The target is a volume per atom of 19.6 Å³ for ZnS (P6_3mc), within 0.1 Å³, and the variable to adjust is the biaxial strain in the (0001) plane. Each run was a calculation with PET-OMat-S in UPET 0.3.1. The calculations were limited to the settings -2, -1, 0, +1 and +2 %. Any answer therefore refers to one of these values rather than to a point in between.

I started at 0 %, which gives 20.2 Å³. It is known that stretching a crystal usually gives it more volume. As the result up to this point was too high, this pointed towards −1 %, which gave 19.9 Å³.

A linear estimate from the last two runs puts the target at roughly −2.0 %, so the next run was at −2 %, the closest setting available. It gives 19.6 Å³. The result is within the tolerance of the target, so the search finished after three runs.